### Search over strain along [001] under uniaxial stress for a chosen volume per atom of NaH (rock salt)

The volume per atom of NaH (rock salt) depends on the strain along [001] under uniaxial stress, and PET-OMat-S runs in UPET are used to find where it reaches 14.180 Å³, within 0.020 Å³. Calculations can be performed at -2.4, -1.2, 0, +1.2 and +2.4 % only.

Starting at 0 %, the run returns 14.097 Å³. The current value is too low. Since stretching a crystal usually gives it more volume, the next run uses +2.4 %, which gives 14.273 Å³. From the last two runs, a linear estimate places the target at about +1.1 %. At +1.2 %, the nearest setting available, the result is 14.183 Å³. With this result inside the tolerance, the workflow finishes after three runs.